Out of 10 crystals that contain phosphorus, which one has a minimum direct gap of 1.631 eV within 0.300 eV? Candidates are calculated one at a time with HSE06 in VASP 6.6.1 to answer this. These calculations start from structures that had already been relaxed with r2SCAN.

Below are the candidates together with their mean atomic mass, which is known already.

| candidate | structure | mean atomic mass (u) |
|---|---|---|
| LuPO4 | I4_1/amd | 45.0 |
| AlSiP | P3m1 | 28.7 |
| CsP2H5O8 | P-1 | 20.5 |
| GaInAsP | Pmc2_1 | 72.6 |
| Ga7Sb2P5 | R3m | 63.3 |
| Zn2Sn2SbAsP2 | P1 | 78.4 |
| Ga2AsP | Pmn2_1 | 61.3 |
| Al2InSbP2 | Cm | 58.7 |
| Nb2VPO10 | Pm | 30.6 |
| Al2In4As5P | P3m1 | 76.6 |

Since earlier results for crystals that contain phosphorus show that a higher mean atomic mass mostly comes with a smaller minimum direct gap, that relation is used to decide which candidate to try.

1. First up is Nb2VPO10, with a result of 2.378 eV.
2. Being too high, this calls for a candidate with a mean atomic mass that is higher. LuPO4, at 45.0 u, gives 8.033 eV.
3. The result for LuPO4 moved away from the target, against the rule of thumb, so the mean atomic mass is evidently not all that matters. The search continues regardless. Being too high, this calls for a candidate with a mean atomic mass that is higher. Zn2Sn2SbAsP2, at 78.4 u, gives 0.868 eV.
4. A straight line through the last two results puts the target at a mean atomic mass of about 74.8 u. Of the remaining candidates, Al2In4As5P comes closest at 76.6 u, and it gives 1.129 eV.
5. The value falls short, so the next choice is GaInAsP, whose mean atomic mass of 72.6 u is lower. Its result is 1.355 eV.

That matches the target of 1.631 eV, and the search ends after five runs.